Among 8 scandium-doped crystals that contain sulfur, which one has a substitution energy of −0.163 eV? The tolerance is 0.030 eV. Candidates are calculated one after another with PBE+D3(BJ) in GPAW. For each candidate, the change in volume per atom is already available from earlier calculations. These values are collected in the following table.

| candidate | crystal structure | defect | change in volume (%) |
|---|---|---|---|
| HfS2 | CdI2 type | Sc-doped, +3% biaxial strain in the (0001) plane, cell of 27 atoms | −2.16 |
| HfSnS4 | P2/m | Sc-doped, +1.5% biaxial strain in the (100) plane, cell of 24 atoms | −2.30 |
| W2Mo2Se5S3 | P3m1 | Sc-doped, cell of 36 atoms | 1.33 |
| TaNbSe2S2 | P-6m2 | Sc-doped, cell of 24 atoms | 1.53 |
| VMoSeS3 | P3m1 | Sc-doped, cell of 24 atoms | 2.34 |
| WMoTe2S2 | P3m1 | Sc-doped, cell of 24 atoms | 1.62 |
| MoTeS | Cm | Sc-doped, cell of 27 atoms | 1.23 |
| HfNbS4 | P-3m1 | Sc-doped, cell of 24 atoms | −1.50 |

Within scandium-doped crystals that contain sulfur, the changes in volume per atom and substitution energies from earlier results mostly move in opposite directions. A larger change in volume per atom thus points to a lower substitution energy. This guides which candidate is tried next.

Candidate one is Sc-doped VMoSeS3. Its calculated substitution energy is −0.254 eV. The value is below the target. The next candidate needs a smaller change in volume per atom. Sc-doped WMoTe2S2 has 1.62 % and gives −0.992 eV. The result for Sc-doped WMoTe2S2 moved away from the target, against the rule of thumb. So change in volume per atom is not all that counts. Since the value is too low, I move to Sc-doped HfNbS4, whose change in volume per atom is smaller at −1.50 %. The result is 0.212 eV. Too high, so we move to a larger change in volume per atom. The candidate is Sc-doped MoTeS, at 1.23 %. The calculation yields −0.158 eV. This crystal fulfils the target of −0.163 eV. The search is complete.